Finding the thickness of a film with (010) faces that gives PbO2 (Pbcn) a chosen minimum direct gap

Which thickness of a film with (010) faces gives PbO2 (Pbcn) a minimum direct gap of 0.482 eV, within 0.020 eV? This is found by calculation, with r2SCAN in the unnamed code. No setting other than 5.9, 8.9, 11.9 and 14.8 Å can be run.

First run at 11.9 Å: the result is 0.564 eV. The value is above the target. With only one run the direction is unclear, so 8.9 Å is tried next, giving 0.658 eV. The last step went the wrong way. Next is 14.8 Å, on the other side, which gives 0.480 eV. That is within the tolerance, so the search ends here.